The question is at which biaxial strain in the (111) plane the band gap of AlP (zinc blende) reaches 1.39 eV, within 0.01 eV. It is answered by calculations with PBEsol in Quantum ESPRESSO. At settings other than 0, +1, +2 and +3 %, no runs could be done.

Starting at 0 %, one obtains 1.45 eV. The value from the first run is too high, and that run used the extreme setting. Accordingly, the search continues on the one remaining side with +2 %, which gives 1.33 eV. Drawing a straight line through the two most recent results gives an estimate of about +1.0 %. At the nearest available setting, +1 %, the value is 1.39 eV. The result therefore agrees with the target of 1.39 eV within the tolerance, and no further run is needed.